### Matching a target effective electron mass across crystals of four elements

We search 16 crystals of four elements for an effective electron mass of 0.087 mₑ within 0.020 mₑ, calculating each candidate separately with LDA in CP2K.

From earlier calculations, the minimum direct gap of every candidate is known:

| candidate | structure | minimum direct gap (eV) |
|---|---|---|
| CdSnH2O4 | Pm | 1.148 |
| YScAl2N4 | Cm | 1.642 |
| ZnCdSn4O10 | Amm2 | 1.029 |
| Y2ScGaN4 | R-3m | 1.289 |
| YScGa2N4 | R-3m | 1.782 |
| Y2Sc4InN7 | Cm | 0.907 |
| ScInCu2O4 | C2/m | 1.193 |
| YAl2InN4 | P3m1 | 1.440 |
| Al4GaAsP4 | R3m | 1.784 |
| MgScGaO4 | R3m | 3.340 |
| As4Te4SeS | P2/m | 0.540 |
| ZnCdHgTe3 | Imm2 | 0.319 |
| Al2BAs2P | I-4m2 | 1.007 |
| AlGaCu2O4 | P2/m | 1.490 |
| Si2GeSn3N8 | Cm | 1.423 |
| GaInSeS | Pmn2_1 | 1.235 |

Earlier results for crystals of four elements show that those with a larger minimum direct gap mostly have a larger effective electron mass. This guides the choice among the candidates. First, we calculate YScAl2N4 and obtain 0.330 mₑ. Too high, so we choose As4Te4SeS, whose minimum direct gap is smaller at 0.540 eV. Its result is 0.085 mₑ. This crystal meets the target, and the search ends.